PbS (rock salt): pressure required for a target longitudinal speed of sound

We seek the pressure at which the longitudinal speed of sound of PbS (rock salt) reaches 3.93 km/s within 0.01 km/s, using calculations with LDA in Quantum ESPRESSO. Calculations are available only at 0, 1, 2 and 3 GPa.

The first run, at 0 GPa, gives 3.74 km/s. The first run, at the limit of the available settings, gave too low a value. Only the settings on one side are left, and 2 GPa is tried next: 3.86 km/s. From a straight line through the last two results, the target lies at about 3.2 GPa. We run at 3 GPa, the nearest setting available, and obtain 3.92 km/s. The result matches the target of 3.93 km/s within tolerance, and no further runs are needed.